At which share of Sn replaced by Si does the net spin moment per atom of YMn6Ge2Sn4 (P6/mmm) reach 0.964 μB, within 0.004 μB? Calculations with r2SCAN in VASP 6.6.1 answer this. Prior to these calculations, PBE was used to relax the structures. Sampling is restricted to 0, 25, 50, 75 and 100 %, with nothing in between.

The search begins at 75 %, with a result of 0.977 μB. That is too high, and one run does not show which way to go, so a second run follows at 50 %. It gives 1.025 μB. The last step led away from the target. Reversing to 100 % gives 0.955 μB. Between 75 % and 100 % lies the target, 0.964 μB, but neither of these neighbouring settings comes within the tolerance. 100 % gives the closest result, 0.955 μB. Interpolating linearly between the two results gives an estimate of about 90 %.